Among 9 crystals that contain nickel, one with an elastic constant C13 of 81.2 GPa, within 4.0 GPa, was sought by calculating candidates in sequence with SevenNet and SevenNet-l3i5. The table below lists the volume per atom of each candidate, taken from earlier calculations.

| candidate | volume per atom (Å³) |
|---|---|
| Al4CoNiRh2 (I4mm) | 12.85 |
| Ni3Se2S (P3m1) | 16.98 |
| AlNi2 (I4/mmm) | 11.54 |
| VFeNi3Pd3 (P-4m2) | 12.87 |
| FeCoNi3Pd3 (P-4m2) | 12.84 |
| Ti3Ni2 (P-3m1) | 15.61 |
| HfVNi2 (P4/mmm) | 14.17 |
| Ni5Pd (P-6m2) | 11.74 |
| CoNi6Pd (P4/mmm) | 11.43 |

Among crystals that contain nickel, a larger volume per atom has mostly gone with a lower elastic constant C13 in earlier results. This guided the choice of candidates.

I began with AlNi2, which gave 193.2 GPa. To bring the value down, I chose Ti3Ni2, whose volume per atom is larger at 15.61 Å³. Its result was 80.9 GPa. With this result inside the tolerance, this crystal is the one sought, found after two runs.